This section determines, by Stillinger-Weber calculations in LAMMPS, the share of Se replaced by Te that brings the density of ZnSe (zinc blende) to 5.36 g/cm³ within 0.02 g/cm³. Runs can be performed at 0, 25, 50, 75 and 100 %, and at no other setting.

At 75 % the calculation yields 5.58 g/cm³. Too high. With one point the direction is undetermined, so the next run is at 100 %: 5.64 g/cm³. Wrong direction. Next run at 50 %, on the opposite side: 5.46 g/cm³. The linear estimate based on the last two runs is 22 %. At 25 %, the nearest setting available, the result is 5.35 g/cm³. The tolerance is met, and no further runs are needed. The search took four runs.